Using r2SCAN in VASP, we look for the pressure that brings the band gap of ScTaPb2O6 (P4/mmm) to 2.42 eV, within 0.01 eV. Runs are available at 0, 2, 4 and 8 GPa and at no other setting, so the answer must be one of these.

Our first setting is 0 GPa. It gives 2.45 eV.

Our first choice is the setting at one end of the range, and the result is too high. Only one side is left to search. We continue with 2 GPa, which gives 2.42 eV. That value lies close enough to the target, 2.42 eV, and we stop after two runs.